The question is at which biaxial strain in the (001) plane the volume per atom of BaCuB2O5 (C2) reaches 13.96 Å³, within 0.02 Å³. Calculations with PBE in VASP answer it. Runs can be carried out at 0, +1.5, +3 and +4.5 % and at no other settings.

The first setting tried is +4.5 %. The calculation gives 14.14 Å³. The current value is too high. From physics, stretching a crystal usually gives it more volume. The search therefore moves to +1.5 %. This run gives 13.81 Å³. By a linear estimate, the target lies at about +2.9 %. We take the nearest available setting, +3 %. The result is 13.97 Å³. The result falls inside the tolerance. The search is complete.